For MnRuP2 (P2_1/m), the aim is a mean nearest-neighbour distance of 2.2668 Å, within 0.0020 Å. The question is what biaxial strain in the (100) plane gets there, and PBEsol calculations in GPAW answer it. The search is confined to -4.5, -3, -1.5 and 0 %, as these are the only settings at which runs can be made.

To begin with, a calculation at 0 % yields 2.2811 Å.

The result so far is too high, and physics points the way: stretching a crystal usually moves its atoms apart. Moving accordingly to −1.5 % gives 2.2763 Å.

By a linear estimate from the last two runs, the target lies near −4.5 %. The run at −4.5 %, the nearest setting available, gives 2.2603 Å.

A straight line through the last two runs reaches the target at about −3.3 %. The nearest available setting is −3 %, which gives 2.2707 Å.

Neither −4.5 % nor −3 % lands within the tolerance, although these neighbouring settings give results on either side of 2.2668 Å. The nearer one is −3 %, with 2.2707 Å. Interpolating in a straight line, the target would be reached at about −3.6 %.